**Screening crystals that contain germanium for a target minimum direct gap**

To find which of 10 crystals that contain germanium came to a minimum direct gap of 0.5 eV, within 0.1 eV, candidates were calculated singly in GPAW with PBE. The mean nearest-neighbour distance of each candidate, known from earlier calculations, was as follows.

```
candidate   structure  mean nearest-neighbour distance (Å)
ZrGeO4          I-4m2                               1.9518
HfTi2GeO8          Cm                               1.9426
ZrGe2O6          C222                               1.7874
MgGeP2          I-42d                               2.4080
Ge2PbTe3        P-3m1                               3.0563
Ti2Pt2SiGe        R3m                               2.5515
SiGe3           P-3m1                               2.4537
SrAlGeH          P3m1                               2.1368
Ge2TeS             Cm                               2.6006
SiGe             Pmna                               2.4042
```

For crystals that contain germanium, earlier results indicated that the minimum direct gap was mostly smaller where the mean nearest-neighbour distance was larger. This rule guided the search.

The calculation for MgGeP2, the starting candidate, gave 1.5 eV.

Too high. The search moved to a larger mean nearest-neighbour distance and chose Ti2Pt2SiGe, at 2.5515 Å, which gave 1.2 eV.

Since the value exceeded the target, the next candidate was Ge2TeS, with a larger mean nearest-neighbour distance of 2.6006 Å. Its result was 0.7 eV.

A candidate with a larger mean nearest-neighbour distance was needed because the result was too high. Ge2PbTe3, with 3.0563 Å, gave 0.6 eV.

With this result the crystal sought was found, and no further candidates were calculated.